## Screening films that contain strontium for a target surface energy

Out of 9 films that contain strontium, we want the one with a surface energy of 0.40 J/m², within 0.03 J/m². Calculations use PET-MAD-S 1.6 in UPET and treat one candidate at a time. Before starting, it helps to collect what earlier calculations tell us about the mean nearest-neighbour distance of each candidate:

\begin{tabular}{lrrr}
\hline
candidate & crystal structure & film & mean nearest-neighbour distance (Å) \\
\hline
BaSrF4(100) & P4/nmm & 4.2 Å & 2.4426 \\
SrW2O6(010) & C2/m & 17.6 Å & 1.9405 \\
SrCaCu2Sb2(11-20) & P-3m1 & 6.8 Å & 2.7281 \\
SrCuO2(001) & Cmcm & 3.9 Å & 1.9902 \\
SrZrO3(001) & Pnma & 5.8 Å & 2.0868 \\
SrAg4As2(10-11) & R-3m & 11.8 Å & 2.6806 \\
KSr2AsI2(11-20) & P-6m2 & 4.5 Å & 3.1570 \\
SrCuAs(11-20) & P6\_3/mmc & 4.2 Å & 2.5268 \\
SrNi2Ge2(100) & I4/mmm & 6.3 Å & 2.4669 \\
\hline
\end{tabular}

Among films that contain strontium, a larger mean nearest-neighbour distance has so far mostly gone with a lower surface energy. This guides the choice of the next candidate. Our first candidate, SrZrO3(001), gives 1.25 J/m². The value exceeds the target. Next is KSr2AsI2(11-20), with a larger mean nearest-neighbour distance, namely 3.1570 Å. The calculation gives 0.31 J/m². With the value too low, the next choice is SrCaCu2Sb2(11-20), which has a smaller mean nearest-neighbour distance of 2.7281 Å and gives 0.94 J/m². The search ends here without a match. From the results so far and the rule we used to guide the search, the crystal we want should have a mean nearest-neighbour distance between 2.7281 Å and 3.1570 Å, but none of the untried candidates falls in that range. The closest result was that of KSr2AsI2(11-20), at 0.31 J/m².